**Finding a target density within crystals of space group Cm that contain sulfur**

One candidate at a time, PET-OMat-S+D3(BJ) calculations in UPET give the density of 14 crystals of space group Cm that contain sulfur until one reaches 2.7 g/cm³, within 0.1 g/cm³.

Candidates with their known mean atomic mass:

| candidate | mean atomic mass (u) |
|---|---|
| Mg4Te3S | 64.01 |
| Al2GaInS6 | 43.09 |
| Mg5PbTeSe4S | 67.02 |
| Sb4Te3Se2S | 105.98 |
| Zn4Te3S | 84.55 |
| Sn4Se3S5 | 72.67 |
| Cd5HgSeS5 | 83.49 |
| ZrHfSe2S2 | 81.96 |
| Na4SeS5 | 33.12 |
| Cd3HgTeSe2S | 106.93 |
| AlInS3 | 47.60 |
| GaSb3Te2SeS3 | 86.54 |
| MnCdS2 | 57.87 |
| Mo4Se3S5 | 65.08 |

The choice rests on earlier results for crystals of space group Cm that contain sulfur. There, the density is mostly higher where the mean atomic mass is higher.

First up: ZrHfSe2S2. Result: 5.9 g/cm³. The last result is above the target, so the search moves to a lower mean atomic mass. Na4SeS5, with 33.12 u, gives 2.7 g/cm³. This is the crystal that was looked for.